# Search among crystals that contain iodine for a set formation energy

This memo tracks a search over 16 crystals that contain iodine. Target formation energy: −1.16 eV/atom, within 0.05 eV/atom. Runs use r2SCAN in GPAW, one crystal at a time. The candidates and their mean nearest-neighbour distance, as found in earlier calculations, are as follows.

```json
[
  {"candidate": "BaZrPI (R3m)", "mean nearest-neighbour distance (Å)": 2.885},
  {"candidate": "Cs3I2Br (I4/mmm)", "mean nearest-neighbour distance (Å)": 3.763},
  {"candidate": "CsI3 (Pnma)", "mean nearest-neighbour distance (Å)": 3.166},
  {"candidate": "KBaI3 (P4/mbm)", "mean nearest-neighbour distance (Å)": 3.493},
  {"candidate": "ZrPbPI (R3m)", "mean nearest-neighbour distance (Å)": 2.802},
  {"candidate": "Cs2PdI6 (I4/mmm)", "mean nearest-neighbour distance (Å)": 3.010},
  {"candidate": "Na2IN (P-6m2)", "mean nearest-neighbour distance (Å)": 2.546},
  {"candidate": "KCdI3 (cubic perovskite)", "mean nearest-neighbour distance (Å)": 3.215},
  {"candidate": "KSrI3 (P4/mbm)", "mean nearest-neighbour distance (Å)": 3.346},
  {"candidate": "TlPbI3 (Cmcm)", "mean nearest-neighbour distance (Å)": 3.282},
  {"candidate": "TlGeI3 (R3m)", "mean nearest-neighbour distance (Å)": 2.892},
  {"candidate": "CsICl2 (R-3m)", "mean nearest-neighbour distance (Å)": 2.839},
  {"candidate": "Cs2IBr (Heusler)", "mean nearest-neighbour distance (Å)": 3.885},
  {"candidate": "LiI (rock salt)", "mean nearest-neighbour distance (Å)": 3.017},
  {"candidate": "Ca3AsI3 (Pm-3m)", "mean nearest-neighbour distance (Å)": 3.117},
  {"candidate": "CsPbI3 (cubic perovskite)", "mean nearest-neighbour distance (Å)": 3.437}
]
```

Earlier results on crystals that contain iodine are used here. In that group, the formation energy is mostly lower where the mean nearest-neighbour distance is larger.

Run 1 is Cs3I2Br. The formation energy comes out at −1.97 eV/atom. The result is below target. We move to a smaller mean nearest-neighbour distance and pick CsI3 (3.166 Å). Result: −1.14 eV/atom. The target was −1.16 eV/atom. This crystal meets it, so the search stops.